Which pressure gives LuY2ClO4 (P4/mmm) a lattice parameter a of 3.8629 Å? We accept any result within 0.0050 Å. To find out, we run PET-OMAD-S calculations in UPET. Keep in mind that only a few settings are available. They are 0, 3, 6 and 9 GPa.

First we try 3 GPa. We obtain 3.8205 Å.

The current value is too low. Here the physics helps, since pressure usually shortens the lattice parameters. The next setting is therefore 0 GPa. It gives 3.8614 Å.

This value lies within the tolerance. The search ends after two runs.